# Lattice parameter c of GaAlP2 (P3m1) as a function of pressure

This search looks for the pressure that gives GaAlP2 (P3m1) a lattice parameter c of 6.3898 Å, with a tolerance of 0.0030 Å. All runs use PBE in SIESTA 5.4.2. Runs are available only at 0, 0.5, 1 and 2 GPa.

The first run, at 0 GPa, gives 6.4175 Å. So far the value was too high. The next setting, 0.5 GPa, lies on the side indicated by the fact that pressure usually shortens the lattice parameters. Its result was 6.4047 Å.

A straight line through the last two runs reaches the target at about 1.08 GPa. The nearest available setting, 1 GPa, gives 6.3918 Å. This lies within the tolerance of the target, so the search ends.